Which of 12 silver-doped crystals has a change in volume per atom of 1.313 %, within 0.200 %? The change in volume per atom is calculated for one candidate at a time with PET-OMat-S in UPET.

Before the search starts, the distance to the site's neighbours of the candidates is already available from earlier calculations. The values are collected here.

```
candidate,crystal structure,defect,mean distance to neighbours (Å)
CuInS2,I-42d,"Ag-doped, cell of 32 atoms",2.53
SnO2,Pbcn,"Ag-doped, cell of 24 atoms",2.13
Zr3Au,Pm-3n,"Ag-doped, cell of 32 atoms",3.11
MgZn2,cubic Laves,"Ag-doped, cell of 24 atoms",2.67
Al4CuRu,I422,"Ag-doped, cell of 24 atoms",2.65
NaZnSb,P4/nmm,"Ag-doped, cell of 24 atoms",2.88
CuBC4N4,P-43m,"Ag-doped, cell of 40 atoms",2.23
Cu2ZnSnS4,I-4,"Ag-doped, cell of 32 atoms",2.50
BaSi2,Pnma,"Ag-doped, cell of 24 atoms",2.66
La2CuO4,Cmce,"Ag-doped, cell of 28 atoms",2.14
MgZnO2,P3m1,"Ag-doped, +0.8% biaxial strain in the (0001) plane, cell of 36 atoms",2.26
Mg2GeO4,spinel,"Ag-doped, cell of 56 atoms",2.24
```

In earlier results for silver-doped crystals, those with a larger distance to the site's neighbours mostly had a smaller change in volume per atom. This trend is used to decide which candidate to try next.

The first candidate is Ag-doped BaSi2, with a change in volume per atom of -0.027 %.

The value is too low. We move to a smaller distance to the site's neighbours and take Ag-doped Cu2ZnSnS4 (2.50 Å), which gives 0.984 %.

Because the last result falls short of the target, Ag-doped MgZnO2 is taken next for its smaller distance to the site's neighbours of 2.26 Å. Its result is 1.198 %.

This crystal is the one that was looked for, so the search ends here.